### On the biaxial strain in the (0001) plane needed for a given mean nearest-neighbour distance in ScGa2InO6 (R3)

Which biaxial strain in the (0001) plane gives ScGa2InO6 (R3) a mean nearest-neighbour distance of 1.9970 Å, within 0.0010 Å, is determined here by calculations with MACE-MPA-0 in MACE 0.3.16. Runs could be performed at 0, +0.75, +1.5 and +2.25 % and at no other settings.

At +2.25 %, the first run yields 2.0044 Å. Here the value was too high, and stretching a crystal usually moves its atoms apart. The next setting chosen on that basis was +0.75 %, giving 1.9903 Å. By a linear estimate from the last two runs, the target lies at about +1.46 %. At +1.5 %, the nearest setting available, the value is 1.9973 Å. Since this is within the tolerance of the target value, the search was complete after three runs.